Calculations with PBE+D3(BJ) in VASP were used to find which of 10 molybdenum vacancies has a defect formation energy of 6.94 eV, within 0.10 eV. We calculated one candidate at a time.

The outward shift of the neighbours of each candidate is known from earlier calculations and is listed below.

```
candidate	crystal structure	defect	mean outward shift of neighbours (Å)
Mo2Se3S	P3m1	Mo vacancy (next to 3 S and 3 Se), cell of 23 atoms	0.0
Mo2SeS3	P3m1	Mo vacancy (next to 6 S), cell of 23 atoms	0.0
TiMo3S8	P-6m2	Mo vacancy (site 1 of 2), cell of 35 atoms	0.1
W2Mo2TeSe7	P3m1	Mo vacancy (next to 6 Se), cell of 35 atoms	0.0
TaWMo2Se8	Pmm2	Mo vacancy (site 1 of 2), cell of 23 atoms	0.0
Ta2Mo2SeS7	P3m1	Mo vacancy (site 2 of 2), cell of 35 atoms	0.0
Mo2TeS3	P3m1	Mo vacancy (next to 3 S and 3 Te), cell of 23 atoms	-0.1
Mo2TeSeS2	P3m1	Mo vacancy (next to 3 S and 3 Te), cell of 23 atoms	-0.1
Mo4Se3S5	P3m1	Mo vacancy (site 2 of 4), cell of 35 atoms	-0.1
WMoTeSe3	Imm2	Mo vacancy, cell of 23 atoms	0.0
```

For molybdenum vacancies, earlier results indicate that the defect formation energy is mostly higher where the outward shift of the neighbours is larger. The choice of candidates follows this trend.

For the first candidate, the Mo vacancy in Ta2Mo2SeS7, the defect formation energy came out as 6.21 eV.

With the result below the target, we turned to the Mo vacancy in TiMo3S8, whose outward shift of the neighbours of 0.1 Å is larger. It yielded 6.97 eV.

It is therefore the crystal that was looked for. The search required two runs.